Tuning the lattice parameter c of GaInN2 (Cm) by share of Ga replaced by Al

I sought the share of Ga replaced by Al at which the lattice parameter c of GaInN2 (Cm) comes to 8.044 Å with a tolerance of 0.008 Å, running PBE calculations in VASP 6.6.1 at several settings. The available data are limited to the settings 0, 33.3, 66.7 and 100 %.

The first run, at 66.7 %, gives 7.943 Å. This is too low. Since one run does not tell me in which direction to move, I made a second run at 100 %, which gives 7.885 Å. A linear estimate from the last two results places the target near 9 %. I therefore ran at 0 %, the closest setting available, which gives 8.048 Å. With this result inside the tolerance, no further runs are needed. The search took three runs.

All of the runs discussed so far appear in the table that follows, in the order in which I performed them.

```
share replaced (%)  c (Å)
66.7                7.943
100                 7.885
0                   8.048
```